## Finding the biaxial strain in the (0001) plane at which Ca2BrN (R-3m) reaches a target volume per atom

The question here is at which biaxial strain in the (0001) plane the volume per atom of Ca2BrN (R-3m) reaches 19.408 Å³, within 0.040 Å³. Calculations with LDA in CP2K 2026.2 are used to answer it. Only the settings 0, +0.75, +1.5 and +2.25 % were available for the runs.

The first run, at +0.75 %, gives 19.505 Å³. It is known that stretching a crystal usually gives it more volume. With the present value too high, the next run therefore uses 0 %, which yields 19.290 Å³. Between the neighbouring settings 0 % and +0.75 %, the results bracket the target of 19.408 Å³ without either falling inside the tolerance. The search therefore finds no suitable setting. Closest is +0.75 %, which gives 19.505 Å³, and a straight line between the two results meets the target at about +0.41 %.